The search is for one of 13 films with (11-20) faces with a surface energy of 0.99 J/m², give or take 0.06 J/m². Each candidate is calculated in turn with SevenNet-l3i5 in SevenNet.

Earlier calculations already give the mean nearest-neighbour distance of each candidate, as listed below.

| candidate | crystal structure | film | mean nearest-neighbour distance (Å) |
|---|---|---|---|
| ThAl2(11-20) | P6/mmm | 6.6 Å | 2.8002 |
| HgCdTe2(11-20) | P3m1 | 4.6 Å | 2.7737 |
| Al3CuIr(11-20) | P3m1 | 6.3 Å | 2.4884 |
| W2MoN3(11-20) | P-6m2 | 8.5 Å | 2.1146 |
| CoNiCu4(11-20) | R-3m | 3.8 Å | 2.3451 |
| ZnCdTe2(11-20) | P3m1 | 4.5 Å | 2.6557 |
| NiIrSi4(11-20) | R-3m | 3.9 Å | 2.3151 |
| CoAuAs2(11-20) | P-3m1 | 7.7 Å | 2.4106 |
| In3Sb2As(11-20) | P3m1 | 4.5 Å | 2.7572 |
| HfTiCN(11-20) | R3m | 6.3 Å | 2.0291 |
| FePdSi4(11-20) | R-3m | 3.8 Å | 2.2484 |
| ZnSiN2(11-20) | R3m | 4.6 Å | 1.7574 |
| Al4GaSb3P2(11-20) | R3m | 8.3 Å | 2.5095 |

Among films with (11-20) faces, a larger mean nearest-neighbour distance has mostly gone together with a lower surface energy in earlier results. That helps decide which candidate to try.

The search begins with HfTiCN(11-20), giving 2.66 J/m².

The result is above the target, so we turn to a crystal with a larger mean nearest-neighbour distance, namely HgCdTe2(11-20) (2.7737 Å), which gives 0.08 J/m².

The linear estimate from the last two results is a mean nearest-neighbour distance of about 2.5111 Å. That makes Al4GaSb3P2(11-20), with 2.5095 Å, the nearest remaining match, and it gives 0.49 J/m².

On a straight line through the last two results, the target falls at a mean nearest-neighbour distance of about 2.1873 Å. So we try FePdSi4(11-20), the closest one left at 2.2484 Å, and get 1.40 J/m².

The last two results, joined by a straight line, reach the target at a mean nearest-neighbour distance of about 2.3660 Å. Among the remaining crystals, CoNiCu4(11-20) is nearest with 2.3451 Å, giving 1.13 J/m².

A straight line through the last two results puts the target at a mean nearest-neighbour distance of about 2.3952 Å. Of the crystals left, CoAuAs2(11-20) comes closest, at 2.4106 Å, and it gives 0.80 J/m².

So the search closes without a find. To reach the target of 0.99 J/m², the guiding rule and the numbers gathered so far call for a mean nearest-neighbour distance between 2.3451 Å and 2.4106 Å. None of the candidates left to try sits there, and the nearest value we saw was 1.13 J/m², for CoNiCu4(11-20).